# Protocol: the biaxial strain in the (010) plane needed for a target volume per atom of AlGa3As3P (Cm)

The question is at which biaxial strain in the (010) plane the volume per atom of AlGa3As3P (Cm) reaches 23.23 Å³, within 0.04 Å³. I answer it with GFN1-xTB calculations in tblite 0.8.0. The set of settings I can compute is fixed to 0, +0.8, +1.6 and +2.4 %, and no other setting can be checked.

I begin with a run at 0 % and obtain 22.99 Å³.

The last run left the value too low. Given that stretching a crystal usually gives it more volume, the next setting should be +0.8 %. With it I get 23.24 Å³. This meets the target of 23.23 Å³: at +0.8 %, the value is 23.24 Å³. The search took two runs.